### Control of the biaxial strain in the (110) plane to set the volume per atom of CsO2 (I4/mmm)

Calculations with r2SCAN (unnamed code) are used to find the biaxial strain in the (110) plane that brings the volume per atom of CsO2 (I4/mmm) to 24.053 Å³, within 0.080 Å³. Calculations are available only at the following settings: 0, +1, +2 and +3 %.

The search starts at +1 %, giving 23.431 Å³.

It is known that stretching a crystal usually gives it more volume. As the value so far is too low, the search moves to +3 %, which gives 24.228 Å³.

The results at +1 % and +3 % bracket the target. A run at +2 %, between them, yields 23.827 Å³.

No setting meets the tolerance. The target of 24.053 Å³ lies between the results for +2 % and +3 %, which are neighbouring settings, but neither result is close enough. The closest is +3 %, at 24.228 Å³. Linear interpolation between the two places the target at about +2.6 %.